## A search of crystals of space group P-6m2 for a given Fermi velocity

Which of 13 crystals of space group P-6m2 reaches a Fermi velocity of 5.5 ×10⁵ m/s, within 0.2 ×10⁵ m/s? Candidates are calculated one after another with r2SCAN in VASP. The calculations used structures previously relaxed with PBEsol. The table gives the known mean atomic mass of every candidate.

```
candidate	mean atomic mass (u)
HfTaN2	96.86
SnSbF	86.49
Mn2AsN	49.70
Co2AsI	79.92
AgAu2Sb	155.89
Cr2SbTe	88.34
Ni2AuSn	108.27
AgAu2Ge	143.61
NbMoAs2	84.67
HfNbCN	74.35
InBiS2	96.98
CrNi3	57.02
Fe3Pd	68.49
```

Among crystals of space group P-6m2, a higher mean atomic mass has mostly gone with a higher Fermi velocity in earlier results. The search uses this to choose candidates.

1. Starting with HfNbCN, the calculated Fermi velocity is 6.2 ×10⁵ m/s.
2. The value is too high. CrNi3, whose mean atomic mass is lower at 57.02 u, gives 2.8 ×10⁵ m/s.
3. A straight line through the last two results puts the target at a mean atomic mass of about 70.78 u. Closest among those left is Fe3Pd (68.49 u), which gives 2.8 ×10⁵ m/s.

The search rule, applied to the data collected, narrows the required mean atomic mass to between 68.49 u and 74.35 u. None of the candidates still untested lies inside these limits. HfNbCN came closest, with 6.2 ×10⁵ m/s. The search is therefore stopped without a crystal that meets the target of 5.5 ×10⁵ m/s.